The mean nearest-neighbour distance of RuWO5 (I4mm) as a function of pressure

At which pressure does the mean nearest-neighbour distance of RuWO5 (I4mm) come to 1.8593 Å, within 0.0010 Å? We answer this with calculations using PBE in VASP 6.6.1. Calculations were possible only at 0, 1.5, 3 and 6 GPa.

Our first run is at 0 GPa, and it comes out at 1.8653 Å.

The value so far is too high. Since pressure usually brings the atoms closer together, the next setting should lie on the side that corrects this, so we try 1.5 GPa, which gives 1.8595 Å.

With this result inside the tolerance, we can stop the search.